Which of the crystals of space group R32 has the wanted formation energy

This search looks among 11 crystals of space group R32 for one with a formation energy of -0.89 eV/atom, within 0.10 eV/atom. Candidates are calculated one by one with PBEsol in Quantum ESPRESSO 7.5.

Earlier calculations report the mean nearest-neighbour distance for all candidates. The values are collected in the following table.

```
candidate   mean nearest-neighbour distance (Å)
W3PN2                                      2.18
Hg2GePbO6                                  2.04
SrNbAl2O6                                  1.95
Mg6AsP2Br3                                 2.64
KP2HO6                                     1.80
GaAu5                                      2.86
ScBiO3                                     2.16
HfAl2PbO6                                  1.97
KLiNb2S6                                   2.47
Ta5Mo3                                     2.64
SrHfAl2O6                                  1.95
```

For crystals of space group R32, earlier results link the mean nearest-neighbour distance and the formation energy. A larger mean nearest-neighbour distance mostly means a higher formation energy. The choice of candidates follows this rule.

First, HfAl2PbO6 is calculated. The result is -2.64 eV/atom.

The result is below the target. The next choice is KLiNb2S6, with a larger mean nearest-neighbour distance of 2.47 Å. It gives -0.95 eV/atom.

The result is close enough to the target of -0.89 eV/atom. This crystal is the answer, found after two runs.